HgPbTeSe (P4/mmm): lattice parameter a controlled by pressure

We look for the pressure that brings the lattice parameter a of HgPbTeSe (P4/mmm) to 4.37 Å, within 0.01 Å, using PBEsol calculations in GPAW. The accessible settings are limited to 0, 2, 4 and 6 GPa.

A first run at 6 GPa yields 4.22 Å. So far the value is too low, and pressure usually shortens the lattice parameters. Hence the next run uses 4 GPa. Result: 4.26 Å.

A linear estimate from the last two runs gives about -1.5 GPa. The next run uses the nearest setting, 0 GPa, and gives 4.37 Å. This matches the target of 4.37 Å within the tolerance, so the search ends after three runs.

Summary of all runs, in chronological order:

```
pressure (GPa)  a (Å)
6                4.22
4                4.26
0                4.37
```